Problem: find a crystal among 11 single layers with an effective hole mass of 0.419 mₑ, within 0.100 mₑ. Method: calculate the effective hole mass with LDA in SIESTA 5.4.2, candidate by candidate. The geometry of each crystal was taken from a previous relaxation with r2SCAN+D3(BJ).

For each candidate the band gap is already known from earlier calculations:

| candidate | band gap (eV) |
|---|---|
| InTe | 1.46 |
| PtSn2S6 | 1.39 |
| Pt2Sn3S10 | 1.61 |
| Hf2Se3S | 0.62 |
| CrGeTe3 | 0.37 |
| ZrHfTiS6 | 0.66 |
| W2Se3S | 1.66 |
| WMoSeS3 | 1.67 |
| Ga3In3Te2Se4 | 1.28 |
| GaInSe2 | 1.53 |
| GaIn3Te4 | 1.35 |

Among single layers, a larger band gap mostly goes with a larger effective hole mass, according to earlier results. We use this to choose the next candidate.

First, Hf2Se3S is calculated. The result is 0.182 mₑ. To bring the value up, we pick a crystal whose band gap is larger: ZrHfTiS6, at 0.66 eV. The result is 0.201 mₑ. Since the value is too low, we choose Ga3In3Te2Se4, whose band gap is larger, at 1.28 eV. Its result is 0.263 mₑ. This is too low, so the next candidate should have a larger band gap: PtSn2S6, with 1.39 eV. It gives 0.496 mₑ. This crystal meets the target of 0.419 mₑ within the tolerance, so it is the one we wanted.